Which biaxial strain in the (110) plane brings the density of K2HgO2 (I4/mmm) to 4.95 g/cm³, within 0.01 g/cm³? PBE calculations in SIESTA 5.4.2 give the answer. The only available settings are -3, -2, -1 and 0 %.

The search starts at 0 %, which gives 4.75 g/cm³. The value so far is too low. Since stretching a crystal usually lowers its density, the next run uses −2 %, which gives 4.89 g/cm³. The linear estimate from the last two runs is about −2.9 %, so the next run is at −3 %, the nearest setting: 4.96 g/cm³. That is close enough to the target of 4.95 g/cm³, and the search stops after three runs.